A crystal is sought among 8 crystals of the CdI2 type whose minimum optical phonon frequency lies within 2.0 cm⁻¹ of 107.0 cm⁻¹. The candidates are calculated in turn with r2SCAN+rVV10, run in the unnamed code. Values of mean nearest-neighbour distance, known from earlier calculations, are as follows for each candidate.

```
candidate  mean nearest-neighbour distance (Å)
ZrS2                                      2.57
CoBr2                                     2.58
HfSe2                                     2.67
NbSe2                                     2.60
HfS2                                      2.54
HfO2                                      2.10
SiTe2                                     2.71
PtTe2                                     2.70
```

For crystals of the CdI2 type, earlier results suggest that a larger mean nearest-neighbour distance usually comes with a lower minimum optical phonon frequency, so the choice follows that trend.

1. We start with HfO2, which gives 283.4 cm⁻¹.
2. Since the value exceeds the target, we turn to a crystal with a larger mean nearest-neighbour distance, HfSe2 (2.67 Å). Its result is 106.5 cm⁻¹.

Its result lies within the tolerance, so this is the crystal that was looked for.